**Tuning the maximum zone-centre phonon frequency without LO shift of La2SO2 (P-3m1) by changing the biaxial strain in the (11-20) plane**

Suppose we need the maximum zone-centre phonon frequency without LO shift of La2SO2 (P-3m1) to be 402 cm⁻¹, to within 1 cm⁻¹. At which biaxial strain in the (11-20) plane does that happen? Calculations with PET-OMat-S in UPET 0.3.1 can tell us. Keep in mind that runs can only be done at the following settings: -1.2, 0, +1.2 and +2.4 %.

To begin, a run at 0 % yields 395 cm⁻¹.
Too low so far. One run is not enough to tell the direction, so the next calculation is at +2.4 %, giving 380 cm⁻¹.
Using a straight line through the two latest results, the estimate is about −1.1 %. The closest setting we can use is −1.2 %, and it yields 402 cm⁻¹.
We are now within the tolerance, which ends the search after three runs.